For SrO (rock salt), the band gap should be 2.37 eV, within 0.01 eV. Which thickness of a film with (001) faces gives this? PBE calculations in VASP 6.6.1 are used to find out. The available settings are 7.8, 10.4, 13 and 15.6 Å, and no others.

The calculation at 15.6 Å comes first. It gives 2.43 eV. The first value was too high, and it came from an end setting. Only one direction is open. The next run uses 10.4 Å and gives 2.37 eV. This meets the target 2.37 eV. No further runs are needed.